Among 11 films with (11-20) faces that contain nitrogen, which one has an ionisation energy close to 4.54 eV? We accept anything within 0.10 eV. Each run is a PBE calculation in GPAW 26.7.0.

We start from what earlier calculations give us. That is the mean nearest-neighbour distance of every candidate, listed below.

| candidate | crystal structure | film | mean nearest-neighbour distance (Å) |
|---|---|---|---|
| ZnSiN2(11-20) | P3m1 | 9.2 Å | 1.778 |
| In2PN(11-20) | P3m1 | 7.8 Å | 2.227 |
| AlN(11-20) | wurtzite | 11.0 Å | 1.866 |
| InAlN2(11-20) | P3m1 | 5.0 Å | 1.918 |
| BN(11-20) | wurtzite | 7.7 Å | 1.500 |
| Sr2NF(11-20) | R-3m | 7.6 Å | 2.445 |
| NaGeN(11-20) | P6_3mc | 4.7 Å | 2.027 |
| CaHfPN(11-20) | R3m | 3.5 Å | 2.235 |
| Ti2NCl(11-20) | P-6m2 | 4.5 Å | 2.129 |
| YAl3N4(11-20) | P3m1 | 6.5 Å | 1.890 |
| Sr4BrN2F(11-20) | – | 8 Å, Br at the surface | 2.500 |

Earlier results give us a hint for films with (11-20) faces that contain nitrogen. Those with a larger mean nearest-neighbour distance mostly have a lower ionisation energy. We let this guide the choice.

First up is In2PN(11-20), which gives 5.26 eV. Above target. We go to Sr2NF(11-20), with its larger mean nearest-neighbour distance of 2.445 Å, and get 2.41 eV. A linear estimate from the last two points says the mean nearest-neighbour distance should be about 2.282 Å. The closest remaining candidate is CaHfPN(11-20), with 2.235 Å. Its result is 4.58 eV. That is close enough to the target. This crystal is the one, and it took three runs to find.